Matching a wanted density within crystals of two elements

Among 10 crystals of two elements, one with a density of 8.3 g/cm³, within 0.1 g/cm³, is sought. Candidates are calculated one at a time with PBEsol in ABINIT 10.8.3. The table gives the mean atomic mass, already known, for every candidate.

```
candidate           mean atomic mass (u)
ZrC (NiAs type)                    51.62
CuO (P4_2/mmc)                     39.77
HgSe (zinc blende)                139.78
CoPd (R-3m)                        82.68
SmS (rock salt)                    91.21
TbO2 (fluorite)                    63.64
MgSi (Cmcm)                        26.20
Fe2Ge (P6/mmm)                     61.44
HfBe2 (P6/mmm)                     65.50
CrN (CsCl type)                    33.00
```

For crystals of two elements, earlier results link a higher mean atomic mass mostly to a higher density. The search uses this to choose candidates.

The search starts with HfBe2, whose density comes out as 8.5 g/cm³. Too high, hence a lower mean atomic mass. Fe2Ge, at 61.44 u, gives 8.3 g/cm³. This crystal meets the target 8.3 g/cm³ within the tolerance and ends the search after two runs.